For NaTlSb2Se4 (C2/m) we set out to find the strain along [001] under uniaxial stress at which its mean nearest-neighbour distance reaches 2.8536 Å, within 0.0004 Å, by calculation with PBEsol in GPAW 26.7.0. The set of settings we were able to run comprises -1, 0, +1 and +2 % and nothing else.

A first run at 0 % yielded 2.8564 Å. That was higher than wanted, but one run could not show which way to go, so we probed at -1 % as well and found 2.8589 Å.

Drawing a straight line through the two most recent results puts the target near +1.1 %. We therefore chose +1 %, which is as close as the settings allow, and found 2.8536 Å. The result matches the target of 2.8536 Å within the tolerance, and with three runs made the search was finished.